Finding a target Debye temperature among crystals of 5 elements

Among 12 crystals of 5 elements, a Debye temperature of 482.0 K (tolerance 10.0 K) is sought. Each candidate is calculated in turn with MACE-MPA-0 using MACE.

The table lists the volume per atom of every candidate, taken from earlier calculations.

```
candidate               volume per atom (Å³)
ZrSi4Sn3S2O14 (Pm)                      13.3
MnCo2Ni2Pt2Ru (P4/mmm)                  13.1
Hf2Ti4SiGeO16 (I222)                    11.8
ZrHfSiGeO8 (P2)                         10.4
BaSrCuTeO2 (P4mm)                       21.2
CsScWMoO8 (P3m1)                        21.7
Sc2AlGaCd2O8 (Pm)                       12.4
MgSc2Al2CdO8 (Pm)                       11.6
BaSrZrSnO6 (P4/nmm)                     14.7
MnCo2Ni2CuPt2 (P4/mmm)                  12.8
NaGaSiGeO6 (C2)                         11.5
ZrHf2TiC2N2 (P4/mmm)                    11.7
```

Earlier results for crystals of 5 elements show that those with a larger volume per atom mostly have a lower Debye temperature. This guides the choice.

For MgSc2Al2CdO8, the first candidate, the Debye temperature comes out as 534.2 K. Too high. The next choice is ZrSi4Sn3S2O14, whose volume per atom is larger at 13.3 Å³. It yields 406.4 K. From the last two points, a linear estimate points to a volume per atom of roughly 12.3 Å³. Sc2AlGaCd2O8, with 12.4 Å³, is the nearest candidate left. Its result is 406.3 K. The result for Sc2AlGaCd2O8 moved away from the target, against the rule of thumb. Volume per atom alone does not decide the outcome. The search continues. To bring the value up, ZrHf2TiC2N2 is taken next, with a smaller volume per atom of 11.7 Å³. It gives 640.5 K. A linear estimate from the last two results gives a volume per atom of about 12.2 Å³. The closest remaining candidate is Hf2Ti4SiGeO16 (11.8 Å³), which yields 486.6 K. It matches the target of 482.0 K. Search complete after five runs.